### Screening the density of crystals that contain cobalt

To find a crystal with a density of 4.74 g/cm³ within 0.40 g/cm³ among 12 crystals that contain cobalt, candidates are calculated one after another with LDA in GPAW 26.7.0.

The mean atomic mass of each candidate is already known and listed below.

| candidate | mean atomic mass (u) |
|---|---|
| TiCoNiIr (Pmmm) | 89 |
| MnCoNi2 (C2/m) | 58 |
| TiCoSi4 (Amm2) | 37 |
| CoCu (NiAs type) | 61 |
| VCoTe4 (Cmmm) | 103 |
| TaCoNiSi (P4mm) | 82 |
| Ti4CoIr3Sb4 (P-43m) | 110 |
| CoRuSi (half-Heusler) | 63 |
| Co2NiSi6 (P-3m1) | 38 |
| TaCoNiIr (Pmmm) | 123 |
| TiCoP (half-Heusler) | 46 |
| CoNiIrW (Pmmm) | 123 |

For crystals that contain cobalt, earlier results link a higher mean atomic mass with a higher density in most cases, which indicates where to look next.

Calculation starts with CoNiIrW, whose density comes out at 16.85 g/cm³. This is too high, so a crystal with a lower mean atomic mass is next: TiCoSi4, with 37 u. It gives 4.85 g/cm³. TiCoSi4 meets the target with 4.85 g/cm³, after two runs.